We have 8 crystals that contain germanium and want one with a formation energy of -1.574 eV/atom, give or take 0.100 eV/atom. Each candidate gets its own PBE calculation in Quantum ESPRESSO 7.5.

Earlier calculations already give the volume per atom of each candidate, listed below.

```
candidate,structure,volume per atom (Å³)
Ba2CdGeO5,Pmm2,17.31
Si3Ge4Pb,P3m1,24.39
GeSnPbC,Pmm2,24.49
Zr3HfSi2Ge2,Pm,18.21
GePbBr4,C2/m,31.30
GePb2C,P3m1,25.88
Si2GeSnO8,P1,16.31
GeO2,P3_121,14.38
```

The search draws on a trend in earlier results for crystals that contain germanium. Those with a larger volume per atom mostly show a higher formation energy.

GeSnPbC goes first, with a formation energy of 0.798 eV/atom.

Since the value lies above the target, we choose GeO2 for its smaller volume per atom, 14.38 Å³. Its result is -1.598 eV/atom.

With that, the search finds its crystal and ends.